Here are 15 crystals that contain zinc. We want one whose minimum direct gap comes to 1.0 eV, within 0.1 eV. Candidates are calculated one after another with PBEsol in SIESTA 5.4.2. These calculations start from structures relaxed with r2SCAN.

We already know the mean atomic mass of all candidates. Here it is:

```
candidate    structure  mean atomic mass (u)
Zn2CdHg2Te5       Imm2                   128
Ba3Nb2ZnO9       P-3m1                    54
ZnCd4Se2S3         R3m                    77
MgZnCd2Te4          Pm                   103
Zn4HgTe5           R3m                   110
ZnPt3O6           Cmmm                    75
ZnCd2S3           Imm2                    64
ZnGeN2          Pna2_1                    42
Zn4CdO5          I-4m2                    45
Zn5TeSeS3         Imm2                    63
ZnPbO2          P2_1/m                    76
Mg4ZnO5         I4/mmm                    24
Y4MgZnS8         F-43m                    50
MgZnO2            P3m1                    30
NaZnBO3           C2/c                    25
```

The choice of candidates draws on a trend seen in crystals that contain zinc. There, a higher mean atomic mass mostly goes with a smaller minimum direct gap.

The search opens with ZnPbO2. Its minimum direct gap is 1.8 eV. That is too high, so the next candidate should have a higher mean atomic mass. The choice is MgZnCd2Te4, whose mean atomic mass is 103 u. It gives 1.0 eV. This crystal matches 1.0 eV closely enough. The search is over.